For Pd4Pt (R-3m), I searched for the strain along [0001] under uniaxial stress that sets its volume per atom to 15.28 Å³, within 0.01 Å³, using PET-OMat-S in UPET 0.3.1. The settings available to me were limited to -1, 0, +1 and +2 %.

At 0 %, the result is 15.34 Å³.

So far the value was too high. It is well established that stretching a crystal usually gives it more volume, so the next setting to try was -1 %, and it gave 15.28 Å³. This is within the tolerance, so the search is over.